## Searching crystals of four elements for a wanted quasiparticle mass enhancement

The task is to find which of 8 crystals of four elements has a quasiparticle mass enhancement of 1.85, within 0.03. For this, the quasiparticle mass enhancement of one candidate after another is calculated with PBEsol+DMFT, using w2dynamics. Before these calculations, the crystal structures had been relaxed with r2SCAN+D3(BJ). The DMFT results are for the paramagnetic state at 600 K. From earlier calculations, the maximum lasting d-shell moment is already available for every candidate. These values are shown below.

| candidate | max. lasting moment of a d shell (μB) |
|---|---|
| Zr2TiVS8 (P-3m1) | 0.9 |
| TiMoSe2S2 (P3m1) | 0.1 |
| TiWSe2S2 (P3m1) | 0.1 |
| Hf2VTe2S4 (C2/m) | 1.8 |
| NbPt2Te3Se3 (P3m1) | 0.4 |
| NbW2MoS8 (Pmm2) | 0.1 |
| V2WSe4S2 (P3m1) | 0.6 |
| ZrHfV2Se8 (C2/m) | 1.1 |

Among crystals of four elements, a larger maximum lasting d-shell moment has mostly been found together with a larger quasiparticle mass enhancement in earlier results. The search is guided by this rule.

The first candidate is NbW2MoS8, for which a quasiparticle mass enhancement of 1.09 is obtained. This result is too low, so a crystal with a larger maximum lasting d-shell moment is chosen next: Zr2TiVS8, whose maximum lasting d-shell moment is 0.9 μB. It gives 1.85. With 1.85, the result for Zr2TiVS8 lies within the tolerance, so the search is finished.